The task is to find the biaxial strain in the (001) plane at which Si2GeSn (P-4m2) has an in-plane stress of -1.357 GPa, to within 0.200 GPa, using calculations with PBEsol in GPAW. You are limited to the settings -2, -1, +1 and +2 %, and no runs can be made at values in between.

As a starting point we take -2 %, and the result is -2.613 GPa.

Since the value is too low and more stretching needs more tensile stress, there is no need to test settings on the other side. The next run, at -1 %, produces -1.259 GPa.

That is close enough to the target of -1.357 GPa, and the search stops after two runs.